Using PBEsol in VASP 6.6.1, we search for the biaxial strain in the (0001) plane at which the volume per atom of GeSe (R3m) lies within 0.030 Å³ of 22.284 Å³. In this exercise the calculations can be carried out only at the settings -1, 0, +1 and +2 %, so the answer must be chosen from among these values.

At 0 %, the starting point, the result is 21.866 Å³. So far the value is too low. Since stretching a crystal usually gives it more volume, the next setting should lie on the side that corrects this, and we therefore try +1 %, which gives 22.075 Å³. The straight line through the two latest runs meets the target at about +2.0 %. Taking the nearest available setting, +2 %, we find 22.281 Å³. The result lies within the tolerance, and the search for 22.284 Å³ is complete after three runs.